# Matching a target volume per atom within crystals that contain cadmium

The question is which of 12 crystals that contain cadmium reaches a volume per atom of 24.00 Å³ within 0.30 Å³. Each candidate gets its own MS2 calculation in GPAW. Each candidate is listed with its mean atomic mass, known beforehand.

| candidate | structure | mean atomic mass (u) |
|---|---|---|
| ZnCdSeS | R3m | 72.21 |
| Cd2TeSe | P-4m2 | 107.85 |
| CaCd2As2 | P-3m1 | 82.95 |
| CdTe | zinc blende | 120.00 |
| CdO | wurtzite | 64.20 |
| Cd5HgS6 | Pm | 79.58 |
| CdPbS2 | P-4m2 | 95.93 |
| CdTe | NiAs type | 120.00 |
| Cd2HgSeS2 | P3m1 | 94.75 |
| Cd4TeSeS2 | Cm | 90.04 |
| CdAs2 | I4_122 | 87.42 |
| CdSe | zinc blende | 95.69 |

Earlier results for crystals that contain cadmium show that those with a higher mean atomic mass mostly have a larger volume per atom. I use this to guide the choice.

I start with CdTe (zinc blende), which gives 34.19 Å³. That is too high, so I take a crystal with a lower mean atomic mass: Cd5HgS6, with 79.58 u. It gives 25.46 Å³. The last two results define a straight line that reaches the target at a mean atomic mass of about 72.82 u. Of the candidates not yet calculated, ZnCdSeS (72.21 u) is closest, and its result is 23.88 Å³. ZnCdSeS meets the target with 23.88 Å³, after three runs.